Finding the biaxial strain in the (0001) plane that gives SnS2 (CdI2 type) its target maximum zone-centre phonon frequency without LO shift

This search fixes the biaxial strain in the (0001) plane for which SnS2 (CdI2 type) reaches a maximum zone-centre phonon frequency without LO shift of 333.05 cm⁻¹, give or take 0.80 cm⁻¹. Calculations: LDA, VASP. The setup allows runs at -1, -0.5, 0, +0.5 and +1 % and at no other settings.

At 0 % the calculation returns 336.96 cm⁻¹. Too high so far, and the direction is unclear from a single run. We add a run at -1 %: 344.92 cm⁻¹. A straight line through the last two runs reaches the target at about +0.49 %. The nearest available setting is +0.5 %, and it gives 332.89 cm⁻¹. The result falls within the tolerance, and the search ends.